The question was at which pressure the change in volume per atom of V2RuMo (Heusler) reaches −0.819 %, to within 0.100 %. I've tried to answer it with PBEsol calculations in VASP. We can run at 1.5, 3, 4.5 and 6 GPa, but not at anything in between or beyond those.

At 6 GPa, the starting point, the result was −2.148 %. The opening run took the setting at one limit of the range and fell short. Every remaining candidate therefore lay on one side, and 4.5 GPa came next, giving −1.634 %. A linear estimate from the last two points puts the target at roughly 2.1 GPa, so the next run was at 1.5 GPa, the closest available setting, giving −0.560 %. As the target is bracketed by the runs at 1.5 GPa and 4.5 GPa, I chose a point in between, 3 GPa, which gave −1.105 %. So the search ends without a match. The target, −0.819 %, falls between the results for the neighbouring settings 1.5 GPa and 3 GPa, and neither is within the tolerance. The closest result is −0.560 %, for 1.5 GPa. On a straight line between the two, the target would be met at about 2.2 GPa.